This search looks for the strain along [1-100] under uniaxial stress that gives AsI3 (R-3) a volume per atom of 38.455 Å³ ± 0.060 Å³. The runs are made with r2SCAN+D3(BJ) in VASP 6.6.1. Runs are possible only at -1, 0, +1 and +2 %.

The search begins at 0 %, which gives 38.570 Å³.

So far the value is too high. It is known that stretching a crystal usually gives it more volume. This points to -1 % as the next setting. The result is 38.279 Å³. The results for -1 % and 0 % lie on either side of 38.455 Å³. These are neighbouring settings. Neither falls within the tolerance. The closer result comes from 0 %: 38.570 Å³. A straight line between them would reach 38.455 Å³ near -0.4 %.